### Searching phosphorus-doped crystals for a wanted maximum gap near the Fermi level

The goal is a maximum gap near the Fermi level of 0.490 eV, within 0.050 eV. The candidates are 9 phosphorus-doped crystals. We calculate them one after the other with r2SCAN+rVV10, using the unnamed code.

For each candidate, the change in volume per atom is known from earlier work. Here are the values.

```
candidate  crystal structure                     defect  change in volume (%)
ZnGaNO                Pca2_1  P-doped, cell of 32 atoms                 3.865
HfCu2Se3                C2/m  P-doped, cell of 24 atoms                -1.579
GaN              zinc blende  P-doped, cell of 54 atoms                 2.439
GeNi2O4               spinel  P-doped, cell of 56 atoms                 2.179
BiFeO3                   R3c  P-doped, cell of 40 atoms                 0.979
Ga4GeO8                 C2/m  P-doped, cell of 39 atoms                 2.088
ZnHgS2                  P3m1  P-doped, cell of 36 atoms                -0.086
CuInS2                 I-42d  P-doped, cell of 32 atoms                 0.067
Ba2In2O5                Ima2  P-doped, cell of 36 atoms                 3.728
```

This rule holds for phosphorus-doped crystals in earlier results: if the change in volume per atom is larger, the maximum gap near the Fermi level is mostly larger too. It guides the search.

First we calculate P-doped GaN. Its maximum gap near the Fermi level is 1.726 eV.

This is too high. So we pick a crystal with a smaller change in volume per atom: P-doped HfCu2Se3, with -1.579 %. It gives 0.359 eV.

The result is too low. Next comes a crystal with a larger change in volume per atom. We take P-doped ZnHgS2 (-0.086 %) and get 0.459 eV.

This value is close enough to 0.490 eV. We have found our crystal.